## Finding the biaxial strain in the (001) plane at which CuSn3O4 (P4mm) reaches a set volume per atom

For CuSn3O4 (P4mm) I look for the biaxial strain in the (001) plane that brings the volume per atom to 16.57 Å³, give or take 0.02 Å³, using r2SCAN+rVV10 in VASP 6.6.1. The settings available to me are 0, +1, +2 and +3 %, and no others.

Run 1, at 0 %, gives 16.26 Å³. The last result is too low, and stretching a crystal usually gives it more volume. I therefore chose +2 % as the next setting. Result: 16.56 Å³. That is inside the tolerance, and I need no further runs.